The aim was to find the share of S replaced by Te that brings the Debye temperature of Li2S (antifluorite) to 299 K, within 20 K. I calculated it with PBEsol in Quantum ESPRESSO 7.5. My runs can be set up at 0, 25, 75 and 100 % and nowhere else.

I started at 25 %, which gives 449 K. Since the result is too high and one run cannot show the direction, I ran a second calculation at 0 %. The result is 593 K. The linear estimate from the last two runs is about 51 %. I used 75 %, the nearest setting available, and it gives 313 K. This is within the tolerance, so I ended the search here.